The question is this. At which biaxial strain in the (0001) plane does the mean nearest-neighbour distance of GaBAs2 (R3m) reach 2.213 Å, within 0.001 Å? We answer it with calculations using PET-OMat-S in UPET 0.3.1. Runs can only be made at 0, +0.8, +1.6 and +2.4 %.

We start at 0 %. The result is 2.196 Å. Here the result is too low. Since stretching a crystal usually moves its atoms apart, we can tell where to look rather than guess. The next run uses +1.6 %, and it yields 2.207 Å. A straight line through the last two runs reaches the target at about +2.47 %. The nearest available setting is +2.4 %, which gives 2.213 Å. This meets the target of 2.213 Å within the tolerance. The search took three runs.